### Tuning the mean nearest-neighbour distance of GaAlAs2 (R3m) through the pressure

This section searches for the pressure at which GaAlAs2 (R3m) has a mean nearest-neighbour distance of 2.478 Å, within 0.001 Å. The runs use PET-OMat-S in UPET 0.3.1. At present, the runs are limited to 0, 0.5, 1 and 1.5 GPa.

Starting at 0 GPa gives a value of 2.485 Å. It is known that pressure usually brings the atoms closer together. With the current value too high, the next setting is 1 GPa, and it gives 2.472 Å. Drawing a straight line through the last two results puts the target near 0.54 GPa. The closest setting on offer, 0.5 GPa, gives 2.478 Å. Since this lies within the tolerance of the target, no further runs are needed.